Search among films that contain cobalt for a target net spin moment per atom

This report covers a search among 8 films that contain cobalt for a net spin moment per atom of 0.9 μB within 0.1 μB. Each candidate is calculated separately with r2SCAN in VASP. The crystal structures were relaxed with PBEsol beforehand. Table of densities of states near the Fermi level for all candidates, taken from earlier calculations:

| candidate | crystal structure | film | DOS within 0.2 eV of the Fermi level (states/eV per atom) |
|---|---|---|---|
| Co2C(100) | Pnnm | 4.3 Å | 0.44 |
| CoCu5(001) | P2/m | 6.2 Å | 0.49 |
| CoNiSi2(110) | Pmm2 | 4.3 Å | 0.48 |
| Al2CoRu(110) | P4/mmm | 6.2 Å | 0.69 |
| CoSn(10-10) | P6/mmm | 10.5 Å | 0.62 |
| CoNi2Cu2Ir(100) | – | 12 Å, Ir at the surface | 0.79 |
| CoNi2(0001) | P-3m1 | 18.0 Å | 0.98 |
| CoNiCu2(110) | Pmmm | 4.1 Å | 0.69 |

The choice of candidates follows a trend seen earlier for films that contain cobalt. Where the density of states near the Fermi level is higher, the net spin moment per atom is mostly larger as well.

Al2CoRu(110) is calculated first and gives 0.2 μB. Below target. The next candidate, CoNi2(0001), has a higher density of states near the Fermi level of 0.98 states/eV per atom and returns 1.1 μB. Too high. Moving to a lower density of states near the Fermi level, CoNi2Cu2Ir(100) (0.79 states/eV per atom) is calculated and yields 0.5 μB. Search closed without a match. From the results so far and the rule guiding the search, the wanted crystal should have a density of states near the Fermi level between 0.79 states/eV per atom and 0.98 states/eV per atom, yet none of the untried candidates falls in that range. The closest result was that of CoNi2(0001), at 1.1 μB.